# Matching a required change in volume per atom within a set of mercury-doped crystals

For 9 mercury-doped crystals, the change in volume per atom is calculated with PBEsol in the unnamed code, candidate by candidate, until one reaches 2.3 % within 0.1 %.

The table below collects the distance to the site's neighbours of all candidates, as obtained in earlier calculations.

```
candidate  crystal structure                                                               defect  mean distance to neighbours (Å)
InNi                  P6/mmm                                           Hg-doped, cell of 36 atoms                           2.6183
AlAgSnTe4                I-4                                           Hg-doped, cell of 35 atoms                           2.8246
LiGeBO4                  I-4  Hg-doped, −1.2% biaxial strain in the (001) plane, cell of 56 atoms                           2.2826
GaCu6Sn                P-6m2                                           Hg-doped, cell of 48 atoms                           2.7214
InPt7                  Fm-3m                                           Hg-doped, cell of 32 atoms                           2.8097
TiZnO3                   R-3                                           Hg-doped, cell of 40 atoms                           2.3092
ZnMoO4                  P2/c                                           Hg-doped, cell of 24 atoms                           2.2749
InAgSe2                 R-3m                                           Hg-doped, cell of 28 atoms                           2.8496
La2Al3In                Pmm2                                           Hg-doped, cell of 24 atoms                           2.7086
```

Among mercury-doped crystals, a larger distance to the site's neighbours mostly goes with a smaller change in volume per atom, according to earlier results. This guides the choice of candidates. Calculation of Hg-doped InNi comes first and gives 0.1 %. Since the value is below the target, a crystal with a smaller distance to the site's neighbours is chosen next. This is Hg-doped TiZnO3, at 2.3092 Å, and it gives 2.3 %. This crystal is the one that was looked for, and the search ends after two runs.